**Crystals of 5 elements screened by effective hole mass**

Target: an effective hole mass of 1.053 mₑ within 0.100 mₑ. Candidates: 12 crystals of 5 elements. Calculations: r2SCAN, VASP 6.6.1, one at a time.

Earlier calculations give the following values of band gap for the candidates.

| candidate | structure | band gap (eV) |
|---|---|---|
| YNbSiGeO8 | I-4m2 | 3.262 |
| MgZnCd2Hg2Te6 | C2 | 0.840 |
| Rb2KAsClF5 | I4mm | 4.859 |
| Y2Sc2AlInN6 | Cm | 1.241 |
| AlGaIn2AsP3 | Amm2 | 1.151 |
| BaSrCa2Sb2O | I4mm | 0.984 |
| NaBeAgSnSe4 | I-4 | 0.599 |
| KLaZrHfO6 | I-4 | 4.384 |
| Ti4PdPt3SiSn3 | R3m | 0.856 |
| Cs2AgBiI2Br4 | I4/mmm | 1.324 |
| ZnCdSn2As2P2 | P1 | 0.532 |
| BaSr2Ti2SnO9 | P3m1 | 2.927 |

Earlier results for crystals of 5 elements show that those with a larger band gap mostly have a larger effective hole mass. This guides the choice among the candidates.

First candidate: ZnCdSn2As2P2, with an effective hole mass of 0.111 mₑ.

Too low. Next candidate, larger in band gap: Y2Sc2AlInN6 (1.241 eV), with 0.523 mₑ.

The result falls short of the target. Next: Cs2AgBiI2Br4, whose band gap is larger (1.324 eV). Result: 0.339 mₑ.

Against the rule of thumb, Cs2AgBiI2Br4 moved the result away from the target. Band gap alone does not decide, and the search goes on. Since the last result is too low, the next candidate has a larger band gap: BaSr2Ti2SnO9, at 2.927 eV, giving 1.140 mₑ.

The result matches the target 1.053 mₑ, so this is the crystal looked for. The search stops after four runs.